At which pressure does CuBiSeO (P4/nmm) attain a minimum direct gap of 0.815 eV (tolerance 0.050 eV)? This is addressed with revPBE+D3(BJ) calculations performed in Quantum ESPRESSO. Geometries were taken from a preceding PBE relaxation. Calculations are available only at the following settings: 0, 4, 8 and 16 GPa.

The first run, at 0 GPa, gives 0.342 eV. An extreme setting was tried first. Its result was too low, which leaves only the settings on one side of it. Of these, 4 GPa is run next and gives 0.554 eV. Taking the last two results as linear gives about 8.9 GPa for the target. The nearest available setting is 8 GPa, with 0.716 eV. Since the previous step was too small, the next setting is 16 GPa, with 0.946 eV. The target of 0.815 eV falls between the results of the adjacent settings 8 GPa and 16 GPa, and neither result lies within the tolerance, so no setting qualifies. The best available is 8 GPa, giving 0.716 eV. Interpolating linearly gives an estimate of about 11.4 GPa.